The question is which of 13 crystals of three elements has a maximum zone-centre phonon frequency without LO shift of 113 cm⁻¹. A tolerance of 10 cm⁻¹ is allowed. Each candidate is calculated one at a time with PET-OMat-S in UPET 0.3.1.

The table gives the bulk modulus for each candidate. These values come from earlier calculations.

```
candidate     structure  bulk modulus (GPa)
Lu2Al8Co         P4/mmm                  88
CaHfCu10         P6/mmm                 114
Pt4GeS5            R-3m                 114
W3Mo2N5           P-6m2                 352
In2SeN             R-3m                  87
MnFePt6          P4/mmm                 194
NbMoN2            P-3m1                 320
TaAl6W             Cmmm                 131
AuSn2Sb           P-3m1                  39
Al3NiPd            P3m1                 127
HfAlAu     half-Heusler                 128
Ta2AgSb3          P-4m2                 119
In3Co2Ni          P-3m1                 116
```

The choice rests on earlier results for crystals of three elements. There, a higher bulk modulus mostly comes with a higher maximum zone-centre phonon frequency without LO shift. We start with TaAl6W. The result is 398 cm⁻¹. The result lies above the target. So we move to a lower bulk modulus. AuSn2Sb, with 39 GPa, gives 107 cm⁻¹. This matches the target of 113 cm⁻¹. The crystal sought is found after two runs.